### The biaxial strain in the (001) plane that gives Ba2ZrTiO6 (Pmm2) a chosen minimum direct gap

At which biaxial strain in the (001) plane does the minimum direct gap of Ba2ZrTiO6 (Pmm2) reach 3.47 eV? A deviation of 0.04 eV is allowed. The runs use r2SCAN in VASP. The crystal structures were relaxed beforehand with PBEsol. The settings at which a calculation may be performed are restricted to -3, -2, -1 and 0 %.

Start at 0 %. The result is 3.19 eV. The first run used a setting at one end of the range. Its result was too low. Only settings on one side remain. The next run uses -1 %. It gives 3.26 eV. The last step went the right way but not far enough. So the next run is further on, at -2 %. It gives 3.40 eV. The value moved toward the target. It did not reach it. A run at -3 %, further in the same direction, gives 3.58 eV. Between -3 % and -2 % there is no other setting. The target, 3.47 eV, falls between their results. Neither is close enough. The best result is 3.40 eV, from -2 %. Interpolating linearly gives an estimate of about -2.4 %.

The table shows each run in turn. The first row is the first run made.

\begin{tabular}{lr}
\hline
strain (\%) & minimum direct gap (eV) \\
\hline
0 & 3.19 \\
-1 & 3.26 \\
-2 & 3.40 \\
-3 & 3.58 \\
\hline
\end{tabular}